The task: find the pressure that gives Ag3Bi2SbS6 (P-3m1) a volume per atom of 20.5 Å³, within 0.1 Å³. We use PBE in GPAW 26.7.0. Only the settings 0, 1.5, 3 and 6 GPa are available for a run, and the search stays within them.

At 0 GPa, the first calculation yields 22.2 Å³.

At this point the value is too high. The next run uses 3 GPa, because pressure lowers the volume per atom, and it gives 21.2 Å³.

From a straight line through the last two points, the target lies at about 5.1 GPa. The nearest setting, 6 GPa, gives 20.5 Å³.

The result falls within the tolerance, which completes the search.